The aim is to find, among 13 crystals that contain germanium, one with a mean nearest-neighbour distance of 2.1767 Å, to within 0.0300 Å. The mean nearest-neighbour distance is calculated with PBEsol in VASP, one candidate at a time.

The mean atomic mass of each candidate is already known and is listed below.

| candidate | structure | mean atomic mass (u) |
|---|---|---|
| CrCoGe | P6_3/mmc | 61.2 |
| Ni6SiGe2 | P-6 | 58.4 |
| CdGeAs4C2 | P-6m2 | 63.6 |
| SiGe3Sn2 | P3m1 | 80.6 |
| Mg2GeSnAs2P2 | C2 | 56.5 |
| SiGe2Sn | Fmm2 | 73.0 |
| TaW3Si6Ge2 | Cm | 87.2 |
| Ni6Ge2P | P-62m | 58.7 |
| BaAg2GeSe2S2 | Fmm2 | 81.0 |
| SiGeO4 | I-4m2 | 27.5 |
| ZrSiGe2O8 | P2/m | 32.7 |
| Ge5Se3S2 | C2/m | 66.4 |
| Hf6Ta2Si2GeC | C2 | 131.1 |

In crystals that contain germanium, as earlier results show, a larger mean nearest-neighbour distance mostly accompanies a higher mean atomic mass. The search uses this as a guide. A first calculation, for SiGe3Sn2, gives 2.5236 Å. As the value is above the target, Mg2GeSnAs2P2 is chosen next for its lower mean atomic mass of 56.5 u. It yields 2.4386 Å. Too high, so the search moves to a lower mean atomic mass and takes ZrSiGe2O8, with 32.7 u. The result is 1.8739 Å. Search closed without a match. On the results so far and the rule guiding the search, the wanted crystal should have a mean atomic mass between 32.7 u and 56.5 u, but none of the untried candidates falls within that range. The nearest result was that of Mg2GeSnAs2P2, at 2.4386 Å.